The strain along [100] under uniaxial stress is sought at which the volume per atom of SrZn2N2 (P2/m) comes to 14.926 Å³, to within 0.010 Å³. Runs use r2SCAN with VASP 6.6.1. The answer is limited to the computed settings, which are -1.6, -0.8, 0, +0.8 and +1.6 %.

First run: 0 %, giving 14.851 Å³. The value so far is too low. Since stretching a crystal usually gives it more volume, the next run uses +1.6 %, which gives 14.959 Å³.

By linear estimate from the last two runs, the target lies near +1.11 %. The run at +0.8 %, the closest setting available, gives 14.904 Å³. The search ends without a setting that satisfies the tolerance. The results for the neighbours +0.8 % and +1.6 % lie on either side of 14.926 Å³. The better of the two is +0.8 %, at 14.904 Å³. Linear interpolation between them suggests a setting of about +1.12 %.